### Tuning the band gap of HfSnS4 (P-3m1) by pressure

For HfSnS4 (P-3m1), we look for the pressure that gives a band gap of 0.53 eV within 0.02 eV. The band gap is calculated with LDA+SOC, using GPAW 26.7.0. All structures had first been relaxed with PBE+D3(BJ). The properties were then calculated with another method. The available settings are 0, 0.5, 1 and 2 GPa. Values between them cannot be run.

The first run, at 0 GPa, gives 0.71 eV. The result of the first run, made at the edge of the range of settings, was above the target. This leaves settings on one side only. Of these, 0.5 GPa is run next, with the result 0.63 eV. A linear estimate from the last two runs puts the target near 1.13 GPa. We use the closest available setting, 1 GPa. It gives 0.57 eV. That was a step in the right direction, though not far enough. At 2 GPa, further on, the result is 0.45 eV. Here the search stops without success. The closest result is 0.57 eV, from 1 GPa. It is one of two neighbouring settings, 1 GPa and 2 GPa, whose results lie on either side of the target of 0.53 eV. Neither is within the tolerance. A straight line between these two results meets the target at about 1.33 GPa.